Search over the biaxial strain in the (0001) plane for a target electronic permittivity of LaGaO3 (R-3c)

Calculations with PBEsol in the unnamed code are used to find the biaxial strain in the (0001) plane at which LaGaO3 (R-3c) has an electronic permittivity of 5.227, to within 0.006. Calculations are available for 0, +1.2, +2.4 and +3.6 % only.

A first run at 0 % gives 5.103. The first run was made at the extreme setting and gave a value that is too low, so only settings on one side remain. The next run, at +2.4 %, gives 5.174.

A linear estimate from the last two runs places the target at about +4.2 %, so the nearest available setting, +3.6 %, is used. It gives 5.226. This result lies within the tolerance, so no further runs are made.